### Finding the share of La replaced by Y that gives LaCd (CsCl type) a chosen volume per atom

The aim here is to find the share of La replaced by Y at which the volume per atom of LaCd (CsCl type) reaches 26.304 Å³, to within 0.200 Å³. This was done with calculations using PBEsol in VASP. Only a fixed set of settings was available for the calculations, namely 0, 33.3, 66.7 and 100 %, so the answer has to be one of these.

The first run, at 100 %, gives 25.089 Å³.

The first run used the setting at one end of the available range, and the value it gave was too low. This meant that only the settings on one side of it were left to try, so the next run used 33.3 %, which gave 27.637 Å³.

A linear estimate based on the last two runs gives about 68 %. The nearest available setting is 66.7 %, and there the result is 26.434 Å³.

This is within the tolerance: 66.7 % gives 26.434 Å³, so three runs were enough to reach 26.304 Å³.